### Matching a set value of maximum atomic spin moment in a screen of crystals of two elements

It was to be determined which of 16 crystals of two elements has a maximum atomic spin moment of 3.84 μB within 0.10 μB. Candidates were calculated one after the other using FLEUR at the LDA level. The calculations were based on structures relaxed in advance with PBE. The candidates are listed below together with their density of states near the Fermi level, taken from earlier calculations.

```
candidate   structure  DOS within 0.2 eV of the Fermi level (states/eV per atom)
FeCo3          P4/mmm                                                      1.221
NiPt3      Cu3Au type                                                      1.724
Ni3Pt           Fm-3m                                                      1.913
FeSi         P6_3/mmc                                                      1.256
Fe7Ni           Im-3m                                                      1.157
CoCu             C2/m                                                      0.931
FeCo3            C2/m                                                      1.113
FeRu        CsCl type                                                      1.405
Fe3Pt      Cu3Au type                                                      1.297
Co2Rh            Immm                                                      1.720
ScNi5          P6/mmm                                                      1.308
Ni7Pd            Pmmm                                                      1.783
CoCu2          I4/mmm                                                      0.907
FeNi3      Cu3Au type                                                      0.824
MnS         rock salt                                                      0.664
NiO         rock salt                                                      0.985
```

For crystals of two elements, it was found earlier that the maximum atomic spin moment is mostly smaller where the density of states near the Fermi level is higher. This trend is used in selecting candidates. For ScNi5, calculated first, the result was 0.00 μB. The value falls short of the target. Accordingly, MnS, whose density of states near the Fermi level is lower at 0.664 states/eV per atom, was calculated next and yielded 3.86 μB. This crystal is therefore the one that was sought, and the search is ended.